# Share of As replaced by P needed to reach a target formation energy in Al2SbAs (Pmm2)

At which share of As replaced by P does the formation energy of Al2SbAs (Pmm2) reach -0.2439 eV/atom, within 0.0020 eV/atom? This is answered here by calculations with PBEsol in VASP. The runs were limited to 0, 33.3, 66.7 and 100 %, and any answer has to be chosen from among these settings.

We begin at 66.7 %, where the calculation gives -0.2704 eV/atom. Too low so far. A second point is needed to see the direction, and the run at 100 % gives -0.2852 eV/atom. Drawing a straight line through the last two points gives about 7 % for the target. The nearest setting we can use is 0 %. It gives -0.2452 eV/atom. The value is within the tolerance, which completes the search after three runs.